To find a crystal with an ionisation energy of 5.895 eV (within 0.090 eV) among 12 films that contain phosphorus, I ran PBE calculations in VASP 6.6.1, one candidate after another. The table below gives the band gap for each candidate, taken from earlier calculations.

```json
[
  {"candidate": "ScPO4(100)", "crystal structure": "I-4", "film": "5.7 Å", "band gap (eV)": 4.7},
  {"candidate": "Ga6As5P(010)", "crystal structure": "Cm", "film": "18.2 Å", "band gap (eV)": 0.8},
  {"candidate": "GaInAsP(010)", "crystal structure": "Pmc2_1", "film": "21.5 Å", "band gap (eV)": 0.6},
  {"candidate": "AlGa2SbP2(11-20)", "crystal structure": "P3m1", "film": "8.1 Å", "band gap (eV)": 1.0},
  {"candidate": "Bi4PClO4(010)", "crystal structure": "C2/m", "film": "3.9 Å", "band gap (eV)": 1.2},
  {"candidate": "In5Sb2As2P(11-20)", "crystal structure": "R3m", "film": "8.9 Å", "band gap (eV)": 0.8},
  {"candidate": "Al2GaIn2P5(010)", "crystal structure": "Cm", "film": "4.0 Å", "band gap (eV)": 2.0},
  {"candidate": "Al4AsP3(11-20)", "crystal structure": "R3m", "film": "3.9 Å", "band gap (eV)": 2.2},
  {"candidate": "Na3P(0001)", "crystal structure": "P6_3/mmc", "film": "17.7 Å", "band gap (eV)": 0.4},
  {"candidate": "SrCa2BiP(110)", "crystal structure": "–", "film": "9 Å, Bi at the surface", "band gap (eV)": 0.2},
  {"candidate": "Ga4InP5(100)", "crystal structure": "Imm2", "film": "5.9 Å", "band gap (eV)": 0.6},
  {"candidate": "Al3GaAs3P(11-20)", "crystal structure": "R3m", "film": "4.0 Å", "band gap (eV)": 1.9}
]
```

For films that contain phosphorus, previous results suggest that where the band gap is larger, the ionisation energy is mostly higher too. I let that guide the search. The first candidate was Al3GaAs3P(11-20), with an ionisation energy of 5.607 eV. Being below the target, this pointed towards a larger band gap, so I took Al2GaIn2P5(010) next, with a band gap of 2.0 eV, and got 5.678 eV. The value falls short, which calls for a larger band gap. Al4AsP3(11-20), with 2.2 eV, gave 5.931 eV. This crystal fits the target, so no further candidates needed checking.